We want a volume per atom of 10.27 Å³ for AlN (wurtzite), within 0.01 Å³. The setting to change is the pressure. All runs are PBEsol calculations in VASP. The choice is limited to 0, 1.5, 3, 4.5 and 6 GPa. A run at a setting in between is not possible.

We begin with 0 GPa and obtain 10.46 Å³. With the value too high, and knowing that pressure lowers the volume per atom, we choose 1.5 GPa. This run gives 10.38 Å³. A straight line through the last two runs reaches the target at about 3.6 GPa. The nearest available setting is 3 GPa. It gives 10.31 Å³. By a straight line through the last two runs, the target lies near 3.9 GPa. The nearest setting is 4.5 GPa. It yields 10.24 Å³. So none of the available settings works. The results for the neighbours 3 GPa and 4.5 GPa enclose 10.27 Å³, yet both lie outside the tolerance. The nearer one is 4.5 GPa, with 10.24 Å³. A straight line through both results reaches 10.27 Å³ near 3.9 GPa.